At which pressure does the density of states near the Fermi level of CdSnSe2 (P-6m2) reach 0.284 states/eV per atom, within 0.010 states/eV per atom? This section answers the question with LDA calculations in GPAW. Before these calculations, all structures were relaxed with r2SCAN+rVV10. Calculations are available only at 0, 1.5, 3 and 6 GPa.

The initial run is made at 0 GPa and gives 0.217 states/eV per atom.

A value that is too low at the extreme setting of the range leaves only one direction open. The search continued with 1.5 GPa and obtained 0.288 states/eV per atom.

This satisfies the tolerance around the target 0.284 states/eV per atom, and the search concludes after two runs.

Interpolation between the runs places the exact value of 0.284 states/eV per atom at about 1.42 GPa.